**Searching among crystals of space group R3m that contain cobalt for a crystal with a chosen basal-plane Drude plasma energy**

Target for this search: a basal-plane Drude plasma energy of 3.71 eV, within 0.10 eV, among 8 crystals of space group R3m that contain cobalt. Candidates are calculated in turn with PBE in VASP 6.6.1. Earlier calculations already provide Fermi velocity for all candidates, summarised in this table.

| candidate | mean Fermi velocity (×10⁵ m/s) |
|---|---|
| Al2CoCu | 3.2 |
| AlCoCu2 | 3.3 |
| AlCoNi2 | 2.2 |
| TiAl2Co | 2.1 |
| Ti2AlCo | 2.0 |
| Al2CoNi | 2.2 |
| CoNi2Pd | 2.7 |
| CoNi2Pt | 2.9 |

Earlier results for crystals of space group R3m that contain cobalt show that those with a higher Fermi velocity mostly have a higher basal-plane Drude plasma energy. This guides the choice among the candidates.

Starting with Al2CoNi, the calculation gives 5.19 eV. Too high. Next is Ti2AlCo, whose Fermi velocity of 2.0 ×10⁵ m/s is lower, with a result of 3.15 eV. From the last two results, a straight line points to a Fermi velocity of about 2.1 ×10⁵ m/s. Closest to that is TiAl2Co, with 2.1 ×10⁵ m/s, which gives 3.77 eV. This crystal is the one that was looked for, and the search ends here.